Using LDA in Quantum ESPRESSO, we look for the strain along [100] under uniaxial stress that brings the band gap of MgSiO3 (Pnma) to 5.62 eV, allowing a tolerance of 0.01 eV. All calculations start from crystal structures that were first relaxed with PBEsol. No settings other than -0.75, 0, +0.75 and +1.5 % were considered in the runs.

The search opens with a run at 0 %, which gives 5.82 eV. Being above the target, this result calls for a second run to fix the direction. At +0.75 %, the value is 5.72 eV.

A straight line through the last two runs reaches the target at about +1.50 %. The nearest available setting is +1.5 %, which gives 5.62 eV. That result is close enough to the target, so no further runs are needed. In total the search took three runs.